Target: a band gap of 1.97 eV for Cd2GeSnO6 (R3), within 0.01 eV, to be reached by adjusting the biaxial strain in the (0001) plane. Runs use HSE06@PBE in GPAW. Relaxation was done separately, with PBE, ahead of these calculations. The settings open to us are limited to -1, -0.5, 0, +0.5 and +1 %.

Starting at -1 %: 2.17 eV. 0 % comes next, because the first run, made at an extreme setting, gave too high a value and left settings on one side only. Result: 2.08 eV. Drawing a straight line through the last two results puts the target near +1.22 %. Next run at +1 %, the nearest available, gives 1.97 eV. Close enough to 1.97 eV, and the search stops here.